A wanted density for Cr2Al (I4/mmm) by adjusting the strain along [100] under uniaxial stress

The question is which strain along [100] under uniaxial stress gives Cr2Al (I4/mmm) a density of 5.964 g/cm³, with a tolerance of 0.005 g/cm³. PBEsol calculations in the unnamed plane-wave code settle it. Runs are restricted to -2, -1, 0, +1 and +2 %, and the search is confined to these settings.

The first run, at +1 %, gives 5.914 g/cm³.

It is known that stretching a crystal usually lowers its density. Because the current value is too low, the next run used -1 % and obtained 5.966 g/cm³. That result is within the tolerance, and the search stops after two runs.